### Screening crystals that contain iron for a target transverse speed of sound

Target: a transverse speed of sound of 2.870 km/s, within 0.030 km/s, among 8 crystals that contain iron. Candidates are run one by one with MACE-MPA-0 in MACE. The mean atomic mass of each candidate is already known:

| candidate | structure | mean atomic mass (u) |
|---|---|---|
| Fe2CoNi2Pt3 | Pmmm | 109.16 |
| Fe2Ni9Pd | Cmmm | 62.20 |
| MnAlFeNi | F-43m | 49.11 |
| Fe2CoNi4Pt | Pmm2 | 75.06 |
| Mn2FeNi | P4/mmm | 56.10 |
| MnFe2Ni5 | Cmmm | 57.51 |
| FeNi3Si4 | R3 | 43.03 |
| Fe5CuSe6 | R-3 | 68.05 |

Among crystals that contain iron, a higher mean atomic mass has mostly gone with a lower transverse speed of sound in earlier results, and the choice follows this. Fe5CuSe6 is run first and yields 2.064 km/s. Too low, so next is MnAlFeNi, with its lower mean atomic mass (49.11 u). It comes out at 3.367 km/s. The last two results, on a straight line, call for a mean atomic mass near 56.33 u. Mn2FeNi comes closest with 56.10 u and gives 2.872 km/s. This is the crystal the search was for, and no further candidate is checked.